The task is to find the strain along [010] under uniaxial stress at which the uniaxial stress of WSiGe (Ibam) reaches 9.6 GPa, within 1.0 GPa. Calculations with PBEsol in VASP 6.6.1 answer it. The search is limited to -2.4, -1.2, +1.2 and +2.4 %. Runs cannot be made at any other setting.

A first calculation at +1.2 % gives 4.9 GPa. The value so far is too low. It is known that more stretching needs more tensile stress. The next setting is therefore +2.4 %. It gives 9.4 GPa. The result meets the target of 9.6 GPa within the tolerance. The search stops after two runs.